At which biaxial strain in the (111) plane does the in-plane stress of Cr4AlCuS8 (F-43m) hit -1.8 GPa, within 0.2 GPa? We find out by running PBE calculations in VASP 6.6.1. The settings available for runs are -1, -0.5, +0.5 and +1 %, and only those.

Starting point: -0.5 %, which gives -0.9 GPa. So far the result is too high. We know that more stretching needs more tensile stress, so that points to -1 % as the next setting. It gives -1.7 GPa. Close enough to the target of -1.8 GPa, so we are done after two runs.